Question: at which strain along [100] under uniaxial stress does the volume per atom of Co3Ni2Si10 (C2/m) reach 12.478 Å³, within 0.009 Å³? Calculations with r2SCAN in VASP 6.6.1 are used to answer it. Runs are available only at -3, -2, -1 and 0 %.

Starting at 0 % yields 12.601 Å³.

The value so far is too high. Since stretching a crystal usually gives it more volume, the next run moves to -1 %, which gives 12.543 Å³.

On a linear estimate the target lies at about -2.1 %. Running at the nearest available setting, -2 %, yields 12.483 Å³.

Since this is within tolerance, the search ends after three runs.